For Al2GaInN4 (P3m1), the biaxial strain in the (0001) plane is sought at which its in-plane stress comes to −3.31 GPa, within 0.70 GPa, by means of PBE calculations performed with Quantum ESPRESSO. Calculations are available only at -2, -1, +1 and +2 %, so the answer can be given only in terms of these settings.

A first calculation at +2 % gives a value of 6.55 GPa. The value obtained so far is too high, and since more stretching needs more tensile stress, the next run was placed at −1 %, which gave −3.69 GPa. This falls within the tolerance around the target of −3.31 GPa, so the search closes after two runs. If one interpolates between the runs, exactly −3.31 GPa is expected at about −0.89 %.